**The pressure needed for a chosen lattice parameter c in AlMoN2 (P-3m1)**

Target: a lattice parameter c of 5.2467 Å for AlMoN2 (P-3m1), with a tolerance of 0.0010 Å. We vary the pressure and calculate each case with PBEsol in VASP. Only 0, 1.5, 3 and 6 GPa are possible settings for a run here.

We start at 0 GPa and get 5.2720 Å. We are too high at the moment. We know that pressure usually shortens the lattice parameters. That points to 3 GPa, which gives 5.2589 Å. A straight line through the last two runs reaches the target at about 5.8 GPa. The nearest available setting is 6 GPa, and it gives 5.2463 Å. That is inside the tolerance. No further runs are needed.